The aim was to find, among 10 crystals that contain nickel, one whose shear modulus is 70.1 GPa to within 2.0 GPa, calculating candidates one after another with PET-OMat-S in UPET. The volume per atom of every candidate is available from earlier calculations and is collected here.

| candidate | volume per atom (Å³) |
|---|---|
| FeNi9 (P-6m2) | 10.886 |
| Ni2Pd2SiGe3 (Pm) | 14.845 |
| Ta3AlNi8 (R3m) | 12.628 |
| CoNiPt2Ge4 (Pm) | 15.192 |
| CoNiSiSn (P4mm) | 14.078 |
| FeNi2Pt (P-3m1) | 12.537 |
| NiPtGe (Pm) | 14.372 |
| NiHg2 (P4/mmm) | 20.410 |
| ScNbNi2 (Pm) | 15.352 |
| FeNi2C (Cc) | 9.873 |

The choice is guided by earlier results for crystals that contain nickel, in which a larger volume per atom mostly came with a lower shear modulus.

For CoNiPt2Ge4, the first candidate, the shear modulus is 57.0 GPa. As this falls short of the target, we moved to CoNiSiSn, a crystal with a smaller volume per atom (14.078 Å³), which gives 36.3 GPa. With CoNiSiSn the value moved the wrong way, so the volume per atom is not the only factor at work, and we carried on with the remaining candidates. Since the result is too low, we chose FeNi2C, whose volume per atom is smaller at 9.873 Å³, and obtained 70.3 GPa. The result falls within the tolerance, so this is the crystal the search was looking for.